The goal is a band gap of 1.367 eV for GaIn5P6 (Pm), within 0.020 eV. We vary the strain along [010] under uniaxial stress and calculate with HSE06@PBE in GPAW 26.7.0. The crystal structures were relaxed with LDA beforehand. Calculations are available only at -4.5, -3, -1.5 and 0 %.

Run one uses 0 % and gives 1.524 eV. The search began at an end of the available settings. That result exceeds the target. The next candidate is −1.5 %, on the only side left. It yields 1.484 eV. The value moved the right way but not far enough. Going on to −3 % gives 1.419 eV. A straight line through the last two points meets the target near −4.2 %. We take −4.5 %, the nearest setting, which gives 1.330 eV. No setting meets the tolerance. The target of 1.367 eV lies between the results for −4.5 % and −3 %, two neighbouring settings. The closer one is −4.5 %, with 1.330 eV. A straight line between the two results reaches the target near −3.9 %.